## Setting the minimum direct gap of SnPbO3 (cubic perovskite) by pressure

At what pressure does the minimum direct gap of SnPbO3 (cubic perovskite) reach 3.502 eV, within 0.002 eV? We answer this with r2SCAN calculations in VASP 6.6.1. We can carry out calculations at 0, 2.5, 5 and 7.5 GPa, and at no other settings.

A first calculation at 0 GPa yields 3.300 eV. Starting from an extreme setting gave a value below the target. That leaves only the settings on one side, and 2.5 GPa comes next, at 3.503 eV.

That is within the tolerance of the target, so the search stops here. An interpolation puts exactly 3.502 eV at about 2.49 GPa.